**The biaxial strain in the (001) plane at which Al5Co4Ni (P4/m) reaches a given mean nearest-neighbour distance**

We seek the biaxial strain in the (001) plane at which Al5Co4Ni (P4/m) has a mean nearest-neighbour distance of 2.4672 Å, to within 0.0005 Å, and determine it with PBE calculations in VASP. We are restricted to the settings -3.6, -2.4, -1.2 and 0 %, since these are the only ones for which calculations can be run.

The first run, at 0 %, gives 2.4721 Å.

The value so far is too high. Since stretching a crystal usually moves its atoms apart, the next setting lies on the side that corrects this, and it is −1.2 %. It gives 2.4669 Å.

The target of 2.4672 Å is thus met within the tolerance, and the search ends.

Exactly 2.4672 Å would lie, by interpolation between the runs, at about −1.13 %.